Objective: one of 13 crystals of space group P-3m1 that contain cobalt with a net spin moment per atom of 1.940 μB, to within 0.060 μB. Method: PBE in VASP 6.6.1, one candidate per run.

From earlier calculations, the candidates have the following densities of states near the Fermi level:

| candidate | DOS within 0.2 eV of the Fermi level (states/eV per atom) |
|---|---|
| Co5Cu | 1.060 |
| Co3Ni2Cu | 1.102 |
| TiAl3Co2 | 0.866 |
| MnCo2RuGe2 | 0.436 |
| MnCo2RuPb2 | 0.551 |
| MnTl2CoI6 | 0.755 |
| Al3Co2Ni | 0.454 |
| Li2CoNiO4 | 0.492 |
| FeCo2 | 0.993 |
| Al3Co | 0.547 |
| CoAg | 0.611 |
| Co3Ni2Ag | 1.196 |
| Mn3CoTe4 | 0.770 |

Earlier results for crystals of space group P-3m1 that contain cobalt show that a higher density of states near the Fermi level mostly accompanies a larger net spin moment per atom. This trend guides the choice of candidates.

The search starts with MnCo2RuPb2: 0.934 μB. The last value lies below the target. Moving to a higher density of states near the Fermi level, FeCo2 (0.993 states/eV per atom) is calculated, and 1.932 μB is obtained. With this result, the crystal matching the target of 1.940 μB is found.